r2SCAN calculations in VASP 6.6.1 are used to find the share of Zn replaced by Cd at which the band gap of Mg3Zn5S8 (Pm) equals 2.45 eV to within 0.03 eV. The crystal structures used here had been relaxed beforehand with LDA. Runs are available at 0, 20, 60, 80 and 100 % and at no other settings.

The search opens with a run at 20 %, which gives 2.82 eV.

This is too high. With a single run we cannot tell which direction to move, so a second run is made at 80 %. It gives 2.47 eV. That is within the tolerance, and the search stops here, after two runs in total.